# Finding the biaxial strain in the (0001) plane that gives Hg3SO6 (P3_121) a chosen effective electron mass

This example asks at which biaxial strain in the (0001) plane the effective electron mass of Hg3SO6 (P3_121) equals 0.31 mₑ, to within 0.01 mₑ. We answer it by calculations in VASP with r2SCAN+D3(BJ). Calculations are available only at the following settings: -1.2, 0, +1.2 and +2.4 %.

The first run, at 0 %, gives 0.34 mₑ.

Too high, then. One result alone does not show the direction, so the next run is at +2.4 %. The result is 0.29 mₑ.

If we draw a straight line through the last two results, it meets the target near +1.4 %. We run at +1.2 %, the closest setting available, and obtain 0.31 mₑ.

This lies close enough to the target, and we stop here.